**Screening crystals of space group Imm2 that contain nitrogen for a chosen effective electron mass**

Task: among 17 crystals of space group Imm2 that contain nitrogen, find one whose effective electron mass is 0.445 mₑ, within 0.050 mₑ. Candidates are computed one after another. We use PBEsol in VASP 6.6.1. The band gap of every candidate is known from earlier calculations. It is shown below.

```
candidate     band gap (eV)
CaSi6N8                3.10
Si2Ge3SnN8             2.20
Y2Sc2GaIn2N7           1.19
YGa3InN5               0.74
Sc2GaIn2N5             1.06
Sc2AlIn2N5             1.44
Si3Ge3N8               2.08
SrSi6N8                3.12
Al2GaP2N               0.77
GaB2N3                 2.78
Si2GeSn3N8             0.86
AlGa2N3                2.44
AlB2N3                 2.88
Al3AsPN                0.42
BaSi6N8                3.18
B3P2N                  0.55
AlGa2In2N5             0.88
```

The choice rests on earlier results for crystals of space group Imm2 that contain nitrogen. There, a larger band gap mostly comes with a larger effective electron mass.

We start with Sc2AlIn2N5. The result is 0.368 mₑ.

The value falls short of the target. We pick a larger band gap. Si3Ge3N8 has 2.08 eV and yields 0.366 mₑ.

Si3Ge3N8 did not behave as expected. Its value moved away from the target. The band gap alone does not decide the result. We continue. As the result falls short of the target, the search moves to a larger band gap. The next candidate, Si2Ge3SnN8 (2.20 eV), yields 0.258 mₑ.

This result of Si2Ge3SnN8 runs against the guide. So the band gap is not the only thing that counts. We go on with the search. To bring the value up toward the target, we try a larger band gap. GaB2N3, at 2.78 eV, gives 0.412 mₑ.

This matches the target of 0.445 mₑ. The crystal sought is found after four runs.